For Al2PN (R3m), the biaxial strain in the (0001) plane giving a strain normal to the plane of 0.4 % within 0.1 % is located with PET-MAD-S 1.6 calculations in UPET. Runs exist for -1.5, -0.75, +0.75 and +1.5 % and for no other setting.

The first run, at +0.75 %, gives -0.4 %. As a crystal that is stretched in a plane usually gets thinner across it and the result so far is too low, the search moves to -1.5 %, giving 0.8 %. A straight line through the last two runs reaches the target at about -0.75 %. The nearest available setting, -0.75 %, gives 0.4 %. This meets the target within tolerance, which ends the search.